It is to be determined at which strain along [001] under uniaxial stress the mean nearest-neighbour distance of TiAlCo2 (P4/mmm) is 2.5059 Å, with a tolerance of 0.0008 Å. r2SCAN calculations in VASP are used for this. Calculations can be carried out only at the following settings: -4.5, -3, -1.5 and 0 %.

A first run was made at -4.5 %, giving 2.5001 Å.

Because stretching a crystal usually moves its atoms apart, a value that is too low indicates on which side the next setting should lie. The run is therefore made with -3 %. It gives 2.5056 Å.

The value is accepted, since it falls within the tolerance of the target. The search ends after two runs.